Which of 9 crystals that contain tin has a formation energy of -2.57 eV/atom, within 0.10 eV/atom? The formation energy is calculated for one candidate at a time with r2SCAN in VASP.

For each candidate, the volume per atom has already been calculated. The values are as follows.

```
candidate  structure  volume per atom (Å³)
Si5SnC6           Pm                  11.2
BaSc2SnO6     P4/mmm                  13.7
Si6GeSn        P-42m                  22.0
Ni2SnBi        P-3m1                  18.1
Hf2SiSnO8       Imm2                  11.1
SiGeSn2         P2/c                  28.1
Zn2SnO4         Cmmm                  11.8
GeSn2Pb4C       P3m1                  31.7
K2SnAs2         Ibam                  34.0
```

Among crystals that contain tin, a larger volume per atom has mostly gone with a higher formation energy in earlier results, and the choice is guided by this. SiGeSn2 is taken first. Its formation energy is 0.19 eV/atom. With the result above the target, Hf2SiSnO8 follows, having a volume per atom of 11.1 Å³, which is smaller. Its result is -3.05 eV/atom. A straight line through the last two results puts the target at a volume per atom of about 13.6 Å³. Of the candidates left, BaSc2SnO6 comes nearest (13.7 Å³), and it gives -2.55 eV/atom. This crystal meets the target within the tolerance and is the one sought, found after three runs.